For Li2Zn2AsP (R3m), the biaxial strain in the (0001) plane is varied until the band gap equals 0.85 eV within 0.02 eV. Each run uses PBE in VASP. The settings at which a run can be performed are 0, +1.2, +2.4 and +3.6 %, and no intermediate values are available.

The first run, at 0 %, gives 0.93 eV.

The first run used the outermost setting and gave a value that is too high. Only settings on one side remain, so the next run uses +1.2 %. It gives 0.86 eV.

That lies within the tolerance, so no further run is needed. Total: two runs.